Search among crystals that contain sulfur for a crystal with a given band gap

I want to find, among 10 crystals that contain sulfur, one with a band gap of 1.29 eV, within 0.08 eV. I compute the candidates one after another with TPSS in VASP. The crystal structures were relaxed beforehand with HSE06.

For every candidate I already have the mean atomic mass:

```
candidate,structure,mean atomic mass (u)
CuCSN,R3m,30.41
HfCdCu2S4,I-42m,68.28
Pb4TeSeS2,P2/m,137.44
HfS2,Pca2_1,80.87
HfCd2Cu4SnS8,Amm2,64.54
ZnHg2PbS4,R3m,100.25
Pb8TeSe3S4,Pm,134.40
Pb2SeS,R-3m,131.36
Mg2AlAgS4,I-4,38.96
In2S3,R-3c,65.16
```

For crystals that contain sulfur, earlier results show the mean atomic mass and the band gap mostly moving in opposite directions: a higher mean atomic mass, a smaller band gap. I choose the candidates with this in mind.

I begin with Pb8TeSe3S4 and obtain a band gap of 0.36 eV. The last value is too low. I continue with HfS2, whose mean atomic mass of 80.87 u is lower, and get 1.24 eV. This crystal is the one I was looking for, so the search ends here.